Calculations with LAMMPS at the rigid-ion Morse level are employed to determine the biaxial strain in the (100) plane at which the density of TiFe2O5 (Cmcm) equals 4.40 g/cm³ within 0.01 g/cm³. In practice this question can only be addressed at -1.5, 0, +1.5 and +3 %, since these are the only settings at which runs are possible.

At −1.5 %, the initial calculation yields 4.58 g/cm³. The result so far was too high, and since stretching a crystal usually lowers its density, the next run used +1.5 %, which gave 4.42 g/cm³.

Moving in the right direction without yet reaching the target, the search proceeds to +3 %, where the result is 4.35 g/cm³. The search ended without a suitable setting. The target of 4.40 g/cm³ lies between the results for +1.5 % and +3 %, which are neighbours among the available settings, but neither falls within the tolerance. The closer of the two is +1.5 %, with 4.42 g/cm³, and a straight line between the two results reaches the target at about +1.9 %.